Crystals of space group Cm: looking for a chosen band gap

The aim is a crystal with a band gap of 2.95 eV, within 0.10 eV, chosen from 15 crystals of space group Cm. Candidates are calculated one by one with r2SCAN+rVV10 in VASP. For the structures I relied on a prior relaxation with PBE, a separate method from the one behind these numbers.

The following table gives the mean atomic mass of the candidates, which is known beforehand.

| candidate | mean atomic mass (u) |
|---|---|
| Ti2NbAl8 | 37 |
| Nb5VN3 | 62 |
| Li4SiGeS6 | 27 |
| TaNbP2 | 84 |
| ScInO3 | 42 |
| AlInO3 | 38 |
| GaAlSb2 | 85 |
| Ga2Pt3Sn2 | 137 |
| Be5CdO6 | 21 |
| GeSnS2 | 64 |
| Al3GaB2As4P2 | 44 |
| Rb4P3Br3 | 67 |
| Ge2Sb2Te5 | 114 |
| Al3GaB2As5P | 48 |
| Al6Co2Ni3Cu | 43 |

Earlier results tell me that, for crystals of space group Cm, the band gap mostly goes down when the mean atomic mass goes up. This guides which candidate I try next.

The first candidate is TaNbP2. It gives 0.00 eV.

Since the value lies below the target, I choose a crystal with a lower mean atomic mass. This is Be5CdO6 (21 u), which gives 3.01 eV.

That is within the tolerance, so this is the crystal I was looking for.